### Choosing the pressure at which Ge3Sn5O8 (Cm) attains a required band gap

This section looks for the pressure at which the band gap of Ge3Sn5O8 (Cm) comes to 1.25 eV (to within 0.01 eV). The calculations use rev-vdW-DF2 in VASP 6.6.1. A run may be requested at 0, 0.5, 1 and 1.5 GPa, but not at any other setting.

The first run, at 1 GPa, gives 1.30 eV. Too high, then. Since one run alone does not indicate the direction, we make a second at 0 GPa and obtain 1.40 eV. From the last two runs, a linear estimate places the target near 1.50 GPa. The run at 1.5 GPa, the nearest available, yields 1.25 eV. That is close enough to the target to count, and the search ends here.